Using PBEsol in Quantum ESPRESSO, we will calculate the maximum atomic spin moment of 13 crystals of four elements one by one until we find one at 2.76 μB, allowing a deviation of 0.09 μB. Here is the mean nearest-neighbour distance of every candidate, taken from earlier calculations:

| candidate | structure | mean nearest-neighbour distance (Å) |
|---|---|---|
| Mn2Cu2SbAs | P4mm | 2.55 |
| Na2VMn3O8 | R-3m | 1.97 |
| Rb2MnHgF6 | Fm-3m | 2.21 |
| Ba2LaRuO6 | R-3 | 2.15 |
| TiNb2VSe8 | C2/m | 2.50 |
| CsRbMnF6 | F-43m | 2.10 |
| MnFeNi3Pt3 | P-4m2 | 2.59 |
| Ba3Mn2RuO9 | R3m | 2.10 |
| TiVCo6N2 | Fm-3m | 2.01 |
| VFeCo2N | Pmmm | 1.99 |
| Co3CuPd4O8 | R-3m | 1.91 |
| Mn2Ni4HgSi | R-3m | 2.38 |
| Sc2CoSiN4 | P-6m2 | 1.92 |

Here a trend helps: among crystals of four elements, a larger mean nearest-neighbour distance mostly goes with a larger maximum atomic spin moment, according to earlier results. This guides which candidate to try next. We begin with TiVCo6N2. Its calculated maximum atomic spin moment is 1.35 μB. That falls short, so the next candidate is Mn2Ni4HgSi, with a larger mean nearest-neighbour distance of 2.38 Å. Its result is 3.22 μB. Next, we draw a straight line through the last two results. It meets the target near a mean nearest-neighbour distance of 2.29 Å, so we take Rb2MnHgF6, the closest remaining candidate at 2.21 Å, and get 2.48 μB. After three runs, it is time to take stock. The rule behind the search, together with the results we have, places the wanted mean nearest-neighbour distance between 2.21 Å and 2.38 Å. No candidate that is still untried lies in that range. Of everything computed, Rb2MnHgF6 came nearest, at 2.48 μB.